For CeO2 (fluorite), the mean nearest-neighbour distance depends on the pressure. Using MS2 in VASP 6.6.1, we search for the pressure that gives 2.3290 Å, within 0.0010 Å. Consider only 0, 2, 4 and 6 GPa, since runs at any other setting are not possible here.

We begin at 0 GPa and obtain 2.3442 Å.

The current result is too high. It is known that pressure usually brings the atoms closer together. The search therefore moves to 4 GPa, which gives 2.3289 Å. The value is accepted. In total, two runs were made.